## Locating the biaxial strain in the (001) plane at which NiCu3 (Pmmm) reached the desired mean nearest-neighbour distance

Calculations with MEAM in LAMMPS were made to find at which biaxial strain in the (001) plane the mean nearest-neighbour distance of NiCu3 (Pmmm) would come to 2.44 Å, with a tolerance of 0.01 Å. Calculations could be performed at -3.6, -2.4, -1.2 and 0 %, and at these settings alone.

The value obtained in the first run, at 0 %, was 2.52 Å. So far the result had been too high. It is known that stretching a crystal usually moves its atoms apart. The search therefore moved to -2.4 %, and this gave 2.48 Å.

Moving further in the same direction, to -3.6 %, gave 2.45 Å, since the last step had not gone far enough. This lay within the tolerance of the target, and the search ended there after three runs.